**Search among crystals that contain ruthenium for a specified net spin moment per atom**

Which of 13 crystals that contain ruthenium has a net spin moment per atom of 1.60 μB, within 0.04 μB? To answer this, candidates are calculated one after another using PBEsol in GPAW 26.7.0. The crystal structures were relaxed beforehand with PBE, a different method from the one used for the values here.

The density of states near the Fermi level of each candidate is known from earlier calculations and is listed below.

| candidate | structure | DOS within 0.2 eV of the Fermi level (states/eV per atom) |
|---|---|---|
| TaRuO4 | Cmmm | 0.6 |
| Sr2RuSnO6 | C2/m | 0.5 |
| AlFeNiRu | F-43m | 0.8 |
| Sr2TiRuO6 | I4/m | 0.3 |
| CoAg2Ru | Heusler | 1.2 |
| Sc2AlRuO6 | R3 | 0.5 |
| CoRuSiGe | P4mm | 0.5 |
| K2RuBr3Cl3 | R3m | 0.6 |
| Ba2RuPbO6 | C2/m | 0.4 |
| AlCoRu | I4mm | 0.8 |
| Sr2NbRuO6 | I4/m | 0.4 |
| RuSnPb2O6 | P4/mmm | 0.4 |
| Fe5Pt2Ru | Cmmm | 1.4 |

Earlier results for crystals that contain ruthenium show that those with a higher density of states near the Fermi level mostly have a larger net spin moment per atom, and this guides the choice of candidates.

1. The first candidate is K2RuBr3Cl3, whose net spin moment per atom comes out at 0.22 μB.
2. The value falls short of the target, so the next candidate should have a higher density of states near the Fermi level. Fe5Pt2Ru, at 1.4 states/eV per atom, gives 1.61 μB.

This is the crystal that was sought, and the search ends here.